BaFe2As2 (I4/mmm): adjusting the pressure to match a given lattice parameter c

Here is a search problem. For BaFe2As2 (I4/mmm), at which pressure does the lattice parameter c come to 11.611 Å within 0.070 Å? The runs use PBEsol in VASP. The available settings are limited to 0, 5, 10 and 20 GPa.

We start at 0 GPa. The result is 12.339 Å.

The value so far is too high. Since pressure usually shortens the lattice parameters, the next setting should be 10 GPa. It gives 11.570 Å.

We are within the tolerance now, and the search stops.

For the record, interpolation between the runs puts exactly 11.611 Å at roughly 9.47 GPa.